**Finding the thickness of a film with (001) faces that gives PdTe2 (Pa-3) a chosen mean nearest-neighbour distance**

We seek the thickness of a film with (001) faces at which PdTe2 (Pa-3) has a mean nearest-neighbour distance of 2.735 Å, within 0.002 Å. The calculations use PET-OMat-S in UPET. The search is limited to the settings 6.7, 10, 13.4 and 16.7 Å.

We start at 16.7 Å. The result is 2.740 Å. An extreme setting was tried first. The value there is too high. Only one direction is left open. Setting 10 Å is run next. It yields 2.722 Å. Between 10 Å and 16.7 Å, the value passes the target. So we run at 13.4 Å. This gives 2.734 Å. The result is close enough to 2.735 Å. No further run is needed.

All runs from the steps above are collected below in the order in which they were made.

```json
[
  {"thickness (Å)": 16.7, "mean nearest-neighbour distance (Å)": 2.740},
  {"thickness (Å)": 10, "mean nearest-neighbour distance (Å)": 2.722},
  {"thickness (Å)": 13.4, "mean nearest-neighbour distance (Å)": 2.734}
]
```